### Finding the biaxial strain in the (001) plane at which Ba2CuO3 (Immm) reaches a target mean nearest-neighbour distance

We look for the biaxial strain in the (001) plane that brings the mean nearest-neighbour distance of Ba2CuO3 (Immm) to 2.169 Å (tolerance 0.002 Å), using PBEsol in VASP 6.6.1. Runs are possible only at 0, +1.2, +2.4 and +3.6 %.

Starting at 0 %, the calculation returns 2.183 Å. The first run sits at an end of the available range, and its value is too high. This leaves settings on one side only. The next run uses +2.4 % and gives 2.166 Å.

The target falls between the values at 0 % and +2.4 %. A run at +1.2 %, which lies between them, gives 2.175 Å. +1.2 % and +2.4 % sit next to each other in the list of settings. Their results enclose 2.169 Å, but each misses it by more than the tolerance. The search stops here with +2.4 % as the closest, at 2.166 Å. A straight line between the two points crosses the target near +2.0 %.